## ZrTi3P2Te4 (single layer): work function as controlled by biaxial strain in its plane

The aim is to find the biaxial strain in its plane at which ZrTi3P2Te4 (single layer) has a work function of 5.15 eV (tolerance 0.01 eV). Calculations were run with PBE in GPAW 26.7.0. Structures were taken as relaxed with PBEsol prior to the calculations reported here. The available settings are limited to 0, +1.5, +3 and +4.5 %.

Run 1 is at +3 % and gives 5.09 eV. This is too low, and a single run does not show which direction to take, so a second run is made at +1.5 %. It gives 5.03 eV. The last two runs, joined by a straight line, point to about +4.5 %. Taking the nearest available setting, +4.5 %, gives 5.15 eV. This meets the target within the tolerance, and the search finished after three runs.